Which of the crystals that contain copper reaches the wanted maximum zone-centre phonon frequency without LO shift

Out of 11 crystals that contain copper, one with a maximum zone-centre phonon frequency without LO shift of 232.5 cm⁻¹ is sought, within 8.0 cm⁻¹. Each candidate is calculated in turn with PET-OMat-S in UPET 0.3.1.

Previous calculations provide the mean nearest-neighbour distance for all candidates:

```
candidate   structure  mean nearest-neighbour distance (Å)
NiCu2Ag          R-3m                                2.538
Co2CuAg          P2/m                                2.583
AlNiCu           Imm2                                2.502
NdFeCuSi3       P-6m2                                2.527
Li3Cu5           P3m1                                2.577
NiCuSn2O6          R3                                2.065
CuSbTe2          P3m1                                2.694
CoCuAgPt         Pmmm                                2.641
Rb4CuAsBr3      P-6m2                                3.189
TiCuAg           P3m1                                2.699
Co3Cu3Bi2        Amm2                                2.546
```

The search relies on a trend seen in earlier results for crystals that contain copper. Those with a larger mean nearest-neighbour distance mostly have a lower maximum zone-centre phonon frequency without LO shift. First comes NdFeCuSi3, with a maximum zone-centre phonon frequency without LO shift of 411.7 cm⁻¹. Too high. The search moves to a larger mean nearest-neighbour distance and takes TiCuAg (2.699 Å). Its result is 237.4 cm⁻¹. That matches the target of 232.5 cm⁻¹, so this is the crystal sought. The search stops here.